## Which pressure brings the band gap of Si2Ge (Cm) to a set value?

The task is to find the pressure at which Si2Ge (Cm) has a band gap of 0.394 eV, within 0.006 eV. Calculations with PBE in VASP 6.6.1 provide the answer. For this task, you pick your runs from 0, 2, 4 and 6 GPa and from nothing else.

Run one uses 0 GPa and returns 0.433 eV.
The first value is too high, and the setting behind it already lies at the edge of the range. The remaining candidates all lie on one side, and 4 GPa comes next. It yields 0.355 eV.
A straight line through the last two runs reaches the target at about 2.0 GPa. The nearest available setting is 2 GPa, which gives 0.393 eV.
That meets the target within the tolerance. The search ends here, after three runs.

Here are all the runs so far, listed in the order in which they were done.

```
pressure (GPa)	band gap (eV)
0	0.433
4	0.355
2	0.393
```